# Searching over biaxial strain in the (0001) plane for a target in-plane stress in GaSe (P6_3/mmc)

Here we search for one setting. What biaxial strain in the (0001) plane brings the in-plane stress of GaSe (P6_3/mmc) to -1.679 GPa? We accept any result within 0.200 GPa. The runs use the chgnet package with CHGNet 0.3.0+D3(BJ). The answer must come from the settings we can actually run. Those are -2.4, -1.2, +1.2 and +2.4 %, and only those.

The first run is at +1.2 %. It gives 1.007 GPa. Physics tells us that more stretching needs more tensile stress. The value is too high, so we step to -2.4 %. The result is -1.722 GPa. That is within the tolerance, so the search ends. If we interpolate between runs, the exact value of -1.679 GPa falls at about -2.34 %.